A search among crystals that contain boron for a chosen maximum zone-centre phonon frequency without LO shift

Using PET-OMAD-S in UPET, I calculated the maximum zone-centre phonon frequency without LO shift for one candidate at a time, to find which of 13 crystals that contain boron reaches 596 cm⁻¹ within 20 cm⁻¹. For each candidate, the mean nearest-neighbour distance has been calculated previously and is given in the following table.

```
candidate           mean nearest-neighbour distance (Å)
Cd3Pb3B2C2 (P-6m2)                               2.3827
In2BSb3 (I-4m2)                                  2.5859
BSi2As (I-42d)                                   2.1078
Nb3B2C (Amm2)                                    1.9631
FeW2B2 (Immm)                                    2.1017
Ta4B3 (R3m)                                      2.2420
B3SbAs2 (I-4m2)                                  2.1132
InB3As2N2 (P3m1)                                 1.7832
Al3Ga2BAs6 (P3m1)                                2.3565
InB5P6 (Cm)                                      1.9973
AlBSbP (R3m)                                     2.1400
InSiB (P6_3/mmc)                                 2.3861
AlB2SbP2 (I-4m2)                                 2.1235
```

In earlier results for crystals that contain boron, the mean nearest-neighbour distances and maximum zone-centre phonon frequencies without LO shift mostly move in opposite directions, a larger mean nearest-neighbour distance going with a lower maximum zone-centre phonon frequency without LO shift. I used this when choosing among the candidates.

1. The search began with AlBSbP, which gave 669 cm⁻¹.
2. To bring the value down, the next crystal needed a larger mean nearest-neighbour distance. I took Ta4B3, with 2.2420 Å, and the result was 660 cm⁻¹.
3. The result being too high, the next candidate was Al3Ga2BAs6, which has a larger mean nearest-neighbour distance (2.3565 Å). It gave 597 cm⁻¹.

This crystal is therefore the one sought, found after three runs.